### Determination of the share of Cd replaced by Zn at which CdCN2 (R-3m) attains a specified mean nearest-neighbour distance

Which share of Cd replaced by Zn gives CdCN2 (R-3m) a mean nearest-neighbour distance of 1.514 Å, to a tolerance of 0.003 Å? Runs with MS-B86bl in VASP 6.6.1 settle the question. Results can be obtained at 0, 33.3, 66.7 and 100 % and at no other setting.

The first calculation, at 66.7 %, yields 1.493 Å. With the value too low and only one run available, the direction is unknown, and a second run at 0 % returns 1.529 Å. From the last two runs, a linear estimate puts the target at about 28 %. At 33.3 %, the nearest setting to this, the result is 1.512 Å. That result lies within the tolerance, and the search is complete.

The following table gives every run, in the sequence in which it was performed.

```
share replaced (%)  mean nearest-neighbour distance (Å)
66.7                                              1.493
0                                                 1.529
33.3                                              1.512
```